### Finding a crystal with a set density among crystals of space group F-43m

Among 11 crystals of space group F-43m, I am looking for one with a density of 6.2 g/cm³, within 0.3 g/cm³. I calculate the density one candidate at a time with PBE in SIESTA 5.4.2. The mean atomic mass of each candidate is already known and is listed below.

| candidate | mean atomic mass (u) |
|---|---|
| TaMnAlRu | 90.98 |
| TaTeS | 113.54 |
| YTaW4 | 167.54 |
| NiCu2Sn | 76.12 |
| BaGaCuH6 | 30.74 |
| TlO4F | 47.90 |
| TiNiWMo | 96.59 |
| Cu2AgSn | 88.42 |
| AlNiCuAg | 64.27 |
| KSrHfBiO6 | 61.02 |
| CaLaMg4 | 46.03 |

To choose the next candidate, I relied on earlier results for crystals of space group F-43m: in these, a higher mean atomic mass mostly comes with a higher density.

Starting with CaLaMg4, I get 2.7 g/cm³ for the density. The value is below the target. I therefore chose Cu2AgSn, with its higher mean atomic mass of 88.42 u, and got 9.0 g/cm³. From a linear estimate over the last two runs, the mean atomic mass should be about 69.58 u. The closest remaining candidate is AlNiCuAg at 64.27 u, which gives 7.8 g/cm³. Since the result is too high, I moved to TlO4F, whose mean atomic mass is lower at 47.90 u. The result is 4.7 g/cm³. A straight line through the last two results puts the target at a mean atomic mass of about 55.82 u. Of the remaining candidates, KSrHfBiO6 comes nearest (61.02 u), and it gives 6.8 g/cm³. None of my five runs produced the crystal I was after. The results and the search rule place its mean atomic mass between 47.90 u and 61.02 u, and no untried candidate on my list has a value there. The closest was KSrHfBiO6, with 6.8 g/cm³.